The goal is a volume per atom of 8.758 Å³ for ZnSiO3 (R32), within 0.008 Å³, by adjusting the strain along [0001] under uniaxial stress. The runs below were done with PBEsol in VASP. Only the following settings can be run: -3, -2, -1 and 0 %.

The first calculation is at 0 % and yields 8.913 Å³. The value so far is too high. Since stretching a crystal usually gives it more volume, the next setting to try is −2 %, which gives 8.808 Å³.

A straight line through the last two runs reaches the target at about −3.0 %. The nearest available setting is −3 %, which gives 8.755 Å³. This result is close enough to 8.758 Å³, and the search ends after three runs.